### Finding the strain along [010] under uniaxial stress at which WMo2Si6 (C222) has a given uniaxial stress

The task is to find the strain along [010] under uniaxial stress at which WMo2Si6 (C222) has a uniaxial stress of 2.87 GPa. A deviation of 0.60 GPa is allowed. Each run is a calculation with PET-OMAD-S+D3(BJ), done in UPET. Only the following settings can be computed: -1.6, -0.8, +0.8 and +1.6 %.

The first run is at +1.6 %. It gives 5.73 GPa.

We have a value that is too high. It is known that more stretching needs more tensile stress. This points to +0.8 % as the next setting. That run gives 3.00 GPa. This meets the target of 2.87 GPa within the tolerance. The search took two runs.